Which biaxial strain in the (111) plane brings C (diamond) to the desired strain normal to the plane

At which biaxial strain in the (111) plane does the strain normal to the plane of C (diamond) reach -0.25 %, within 0.05 %? To answer this I ran calculations with GFN1-xTB in tblite. Only the settings -2.4, -1.2, +1.2 and +2.4 % can be run, and no values in between.

At -1.2 %, the first calculation gave 0.25 %.

It is known that a crystal that is stretched in a plane usually gets thinner across it. As the value was too high, the next run used +1.2 %, and the result was -0.24 %. As this is within the tolerance, no further runs were needed. The search took two runs in total.